Finding the right biaxial strain in the (001) plane for a chosen volume per atom in Al2GaInO6 (Cm)

The aim is to find the biaxial strain in the (001) plane that gives Al2GaInO6 (Cm) a volume per atom of 10.315 Å³, within 0.010 Å³. This is worked out with a series of calculations using PET-MAD-S 1.6 in UPET 0.3.1. The possible settings are -1, -0.5, 0, +0.5 and +1 %. Runs at other values are not an option.

We start at -0.5 % and get 10.268 Å³. Physics gives a clear hint here, since stretching a crystal usually gives it more volume. As the value so far is too low, the next step is 0 %, which yields 10.322 Å³. With this result inside the tolerance, the search is complete after two runs.